For BaZr2PbO6 (P4/mmm), the strain along [100] under uniaxial stress is varied until the uniaxial stress equals -2.6 GPa within 0.5 GPa. All runs use PBE in SIESTA. Only the settings -2, -1, +1 and +2 % can be used for runs.

At -2 %, the first result is -5.5 GPa. The value so far is too low. Since more stretching needs more tensile stress, -1 % was run next. It gave -2.6 GPa. At -1 % the result, -2.6 GPa, meets the target. The search stops here.